Which of 11 films that contain zirconium has an electron affinity of 4.34 eV, within 0.10 eV? We calculate the electron affinity for one candidate at a time, using LDA in VASP. For each candidate, the mean nearest-neighbour distance is already known from earlier calculations. The table shows these values.

```
candidate          crystal structure                    film  mean nearest-neighbour distance (Å)
CaZrO3(11-20)                   P3m1                   3.5 Å                               2.0215
Zr2HfS6(11-20)                 P-3m1                   7.0 Å                               2.4473
ZrHfNi2Sn2(11-20)                R3m                   4.2 Å                               2.4378
Zr2TeSO2(100)                   P2_1                   5.8 Å                               2.1925
ZrTiO4(100)                    I-4m2                   7.7 Å                               1.8972
Li2ZrMoO6(11-20)                 R-3                   5.1 Å                               1.8072
ZrSnS4(110)                     Imma                  10.2 Å                               2.4381
ZrSiO4(110)                 I4_1/amd                   9.3 Å                               1.7122
ZrHfO4(100)                     Pmmn                   7.1 Å                               1.9971
Zr2Hf3O10(100)                     –  9 Å, Zr at the surface                               2.0444
ZrO2(100)                     Pca2_1                  10.4 Å                               2.0222
```

The choice was guided by earlier results for films that contain zirconium. In that group, those with a larger mean nearest-neighbour distance mostly have a larger electron affinity.

The search begins with Zr2Hf3O10(100). Its electron affinity is 2.31 eV. Since the result is too low, we look for a larger mean nearest-neighbour distance. Zr2HfS6(11-20) has 2.4473 Å. Its result is 5.00 eV. This is too high. So we pick a crystal with a smaller mean nearest-neighbour distance: Zr2TeSO2(100), with 2.1925 Å. It gives 4.34 eV. This is within the tolerance. So this crystal is the one, found after three runs.